# Tuning the density of Zn2CdHgS4 (P3m1) by biaxial strain in the (0001) plane

At which biaxial strain in the (0001) plane does the density of Zn2CdHgS4 (P3m1) equal 5.42 g/cm³, within 0.01 g/cm³? The question is answered by r2SCAN calculations in GPAW 26.7.0. Results may be obtained at -2, -1, 0, +1 and +2 %, but not at intermediate or other settings.

Starting at 0 %, the calculation gives 5.28 g/cm³. At this stage the result was too low. It is known that stretching a crystal usually lowers its density. Accordingly, the search moved to -1 %, where the calculated value was 5.35 g/cm³. A linear estimate from the last two runs places the target near -2.0 %. The closest available setting is -2 %, which gives 5.42 g/cm³. This result lies within the tolerance, and the search ended.